Using HSE06@PBE in GPAW, we calculate the minimum direct gap of 12 crystals of space group Pmc2_1 one at a time until we find one that reaches 3.748 eV within 0.300 eV. The crystal structures used here had been relaxed beforehand with PBE. The mean atomic mass of each candidate is known beforehand and is listed below.

```
candidate  mean atomic mass (u)
SrF2                       41.9
SiGe                       50.4
TaSbO5                     54.7
TaNbO5                     50.6
MgZnO2                     30.4
InAlN2                     42.5
CaF2                       26.0
LiHS                       13.3
ZnCdSe2                    83.9
CdZnS2                     60.5
LuNbO4                     55.3
BiSbSe3                   113.5
```

Since earlier results for crystals of space group Pmc2_1 mostly pair a higher mean atomic mass with a smaller minimum direct gap, we can use the mean atomic mass to steer the search among these candidates.

The search opens with CaF2, whose calculated minimum direct gap is 8.972 eV.

This is too high, so a crystal with a higher mean atomic mass is chosen next: ZnCdSe2, with a mean atomic mass of 83.9 u. It gives 1.623 eV.

By a linear estimate from the last two results, the target should lie at a mean atomic mass of about 67.2 u. The candidate left that comes nearest is CdZnS2, with 60.5 u, and its result is 2.443 eV.

The straight line through the two most recent results reaches the target at a mean atomic mass of about 23.3 u. Choosing the nearest remaining crystal, MgZnO2 with 30.4 u, we find 3.736 eV.

The result lies close enough to the target of 3.748 eV, and this crystal is therefore the one sought.